Aim: among 8 films with (11-20) faces, find one with a surface energy of 0.531 J/m², within 0.070 J/m². Candidates are calculated one by one with PET-OMat-S in UPET 0.3.1. Known mean nearest-neighbour distance per candidate, taken from previous calculations:

| candidate | crystal structure | film | mean nearest-neighbour distance (Å) |
|---|---|---|---|
| FeNiRh2(11-20) | P-6m2 | 7.8 Å | 2.50 |
| YTaC2(11-20) | R-3m | 9.7 Å | 2.18 |
| Sb3Te2(11-20) | R-3m | 10.5 Å | 2.97 |
| Zr2CN(11-20) | R-3m | 9.9 Å | 2.21 |
| TiSiC2(11-20) | P3m1 | 6.5 Å | 1.87 |
| CoAg(11-20) | WC type | 5.3 Å | 2.46 |
| CrTe(11-20) | NiAs type | 8.3 Å | 2.76 |
| GaInSe3(11-20) | R3c | 13.6 Å | 2.46 |

For films with (11-20) faces, mean nearest-neighbour distance and surface energy have mostly moved in opposite directions in earlier results: a larger mean nearest-neighbour distance, a lower surface energy. Candidates are picked accordingly. For Zr2CN(11-20), calculated first, the result is 2.751 J/m². A larger mean nearest-neighbour distance should lower the result. Candidate Sb3Te2(11-20) (2.97 Å) gives 0.372 J/m². Being below the target, this result points to a crystal with a smaller mean nearest-neighbour distance. CrTe(11-20), whose mean nearest-neighbour distance is 2.76 Å, gives 0.411 J/m². Since the value is below the target, FeNiRh2(11-20) follows, with its smaller mean nearest-neighbour distance of 2.50 Å. It gives 2.243 J/m². No crystal found. The results and the search rule place the mean nearest-neighbour distance of the wanted crystal between 2.50 Å and 2.76 Å. None of the remaining untried candidates lies in that interval. Nearest value: 0.411 J/m², for CrTe(11-20).